A target electron affinity among films with (010) faces

Here are 11 films with (010) faces. We want one whose electron affinity comes to 2.377 eV, within 0.040 eV. Candidates are calculated one after another with PBE0@PBE in GPAW. These calculations start from structures relaxed with PBEsol.

The following table shows the band gap of each candidate. These values come from earlier calculations.

```
candidate,crystal structure,film,band gap (eV)
YIn2N3(010),Immm,9.6 Å,1.96
ZrHfO4(010),Pc,5.2 Å,6.54
AlHO2(010),Pnma,5.7 Å,6.95
LiGaS2(010),Pna2_1,3.9 Å,5.00
Al2GaIn3As3P3(010),Cm,18.4 Å,2.35
Na2CdSnSe4(010),C2/m,4.0 Å,3.65
YNbO4(010),P2/c,10.8 Å,5.93
ZrS2(010),P2_1/c,6.3 Å,2.49
AlGa2N3(010),Immm,4.2 Å,3.16
Si2N2O(010),Cmc2_1,8.3 Å,5.23
LaYO3(010),P2_1/m,7.5 Å,5.03
```

The choice of candidates draws on a trend seen in films with (010) faces. There, a larger band gap mostly goes with a smaller electron affinity.

1. The search opens with Si2N2O(010). Its electron affinity is 2.642 eV.
2. That is too high, so the next candidate should have a larger band gap. The choice is YNbO4(010), whose band gap is 5.93 eV. It gives 2.722 eV.
3. Against expectation, the result for YNbO4(010) drifts away from the target. So the band gap is only part of the picture. The search carries on. Since the value is too high, we picked AlHO2(010), which has a larger band gap of 6.95 eV. The result is 2.017 eV.
4. A linear estimate from the last two results points to a band gap near 6.43 eV. The closest remaining candidate is ZrHfO4(010), with 6.54 eV. Its result is 2.385 eV.

That result is close enough to the target of 2.377 eV. The search ends with this crystal.